At which thickness of a film with (100) faces does the band gap of SnO2 (rutile) reach 1.441 eV, within 0.020 eV? Calculations with PBE in Quantum ESPRESSO 7.5 answer this. The possible settings are 4.8, 7.3, 9.7 and 12.1 Å. Values between them were not calculated.

At 12.1 Å, the first result is 1.297 eV.

A result that is too low at an extreme setting leaves settings on one side only. The search therefore continued with 9.7 Å. This run gave 1.436 eV.

The value is within the tolerance of the target, so the search stopped.